### Finding the right biaxial strain in the (100) plane for the maximum zone-centre phonon frequency without LO shift of RbK5S6 (Amm2)

For RbK5S6 (Amm2), we want a maximum zone-centre phonon frequency without LO shift of 476.8 cm⁻¹ (within 0.9 cm⁻¹) and ask which biaxial strain in the (100) plane gives it. Calculations with PBE in the unnamed plane-wave code were used to find out. The calculations could be done at -4.5, -3, -1.5 and 0 % only.

The first run, at 0 %, gives 459.8 cm⁻¹.
The value from the first run, at the extreme setting, was too low. With only one direction left to go, we moved on to -3 %. This run gave 471.0 cm⁻¹.
The linear estimate from the last two runs is about -4.6 %. We used -4.5 %, the nearest available setting, which gives 477.0 cm⁻¹.
This meets the target of 476.8 cm⁻¹ within the tolerance, which ends the search.